**Search among crystals that contain cobalt for a crystal with a given density**

This search looked for a crystal among 12 crystals that contain cobalt whose density was 7.282 g/cm³ to within 0.300 g/cm³. Each candidate was calculated separately with PET-OMat-S in UPET. For each candidate, the mean atomic mass was known beforehand:

| candidate | mean atomic mass (u) |
|---|---|
| Al5Co2 (C2/m) | 36.1 |
| CoCu5 (R-3m) | 62.8 |
| Co2Ni2PdSi10 (Imm2) | 41.5 |
| Co3NiSb3As5 (Pm) | 81.3 |
| CoRu3 (Immm) | 90.5 |
| HfCoIrSi2 (Cmme) | 97.2 |
| CoNi4Cu2Pt (P3m1) | 77.0 |
| GaFe2Co3 (P4/mmm) | 59.7 |
| CoNiIrSi6 (Imm2) | 53.2 |
| ZnCoGe2S4 (P4/mmm) | 49.7 |
| SrCoTeO2 (P4/mmm) | 61.2 |
| Nb3Co3Si2Ge (P-6) | 64.9 |

Among crystals that contain cobalt, a higher mean atomic mass had mostly gone with a higher density in earlier results, and the choice was guided by this.

The first calculation, for CoRu3, gave 11.273 g/cm³.

Since the last result exceeded the target, CoCu5 was tried next, as its mean atomic mass of 62.8 u was lower. It gave 7.452 g/cm³.

This crystal was accepted as the one sought, which ended the search.